The question is which biaxial strain in the (0001) plane brings the minimum direct gap of BeO (wurtzite) to 7.52 eV, within 0.02 eV. Calculations with PBE in FLEUR answer it. All crystal structures come from an earlier relaxation with PBEsol. Runs are possible only at -1, -0.5, 0, +0.5 and +1 %.

Starting at +1 % yields 7.43 eV. The first setting lay at the edge of the range. The resulting value was too low. The search could only continue in one direction. It continued with 0 %. The value there is 7.64 eV. A straight line through the last two results points to roughly +0.57 %. The next run uses +0.5 %, the nearest setting. It yields 7.53 eV. This matches the target within the tolerance. The search ends here.

Run log, in order of execution:

| strain (%) | minimum direct gap (eV) |
|---|---|
| 1 | 7.43 |
| 0 | 7.64 |
| 0.5 | 7.53 |